Our task is to find the pressure for which the lattice parameter a of AlGaPN (R3m) comes to 3.389 Å, allowing a deviation of 0.005 Å. The calculations are done with PBEsol+D3(BJ) in SIESTA 5.4.2. The calculations can only be run at the following settings: 0, 2.5, 5 and 10 GPa.

We begin at 0 GPa and obtain 3.438 Å. The result so far is too high. Since pressure usually shortens the lattice parameters, the next setting should lie on the side that corrects this, so we ran 2.5 GPa, which gave 3.413 Å.

Drawing a straight line through the last two results, we expect the target near 4.9 GPa. We take the closest setting we can, 5 GPa, and get 3.386 Å. That is close enough to the target of 3.389 Å, and no further runs were needed. In total the search took three runs.

The table below lists every run described above, in the order in which it was made.

| pressure (GPa) | a (Å) |
|---|---|
| 0 | 3.438 |
| 2.5 | 3.413 |
| 5 | 3.386 |